Using r2SCAN+D4 in the unnamed code, the share of In replaced by Al was adjusted from run to run to bring the lattice parameter b of InSe (C2/m) to 5.22 Å, within 0.06 Å. The available settings are limited to 0, 25, 50 and 75 %.

The first run, at 50 %, gives 5.35 Å. This is too high, and a single run does not show which direction to take, so a second run is made at 25 %. It gives 5.04 Å. No setting meets the target. The results for the neighbouring settings 25 % and 50 % lie either side of 5.22 Å, but neither falls within the tolerance. The closer of the two is 50 %, at 5.35 Å, and a straight line between them reaches 5.22 Å at about 40 %.